Using VASP and PBE, we look for the biaxial strain in the (0001) plane at which the calculated density of TiVO3 (R-3) equals 4.822 g/cm³, allowing a deviation of 0.009 g/cm³. The set of possible settings is fixed: runs can be made at -2, -1, 0, +1 and +2 %, but not at any other value.

At 0 %, where we start, the calculation gives 4.732 g/cm³. Our current result is too low, and we know that stretching a crystal usually lowers its density. This tells us which side of the range to search, and the next run, with -2 %, gives 4.826 g/cm³. This lies within the tolerance of the target, so the search ends here.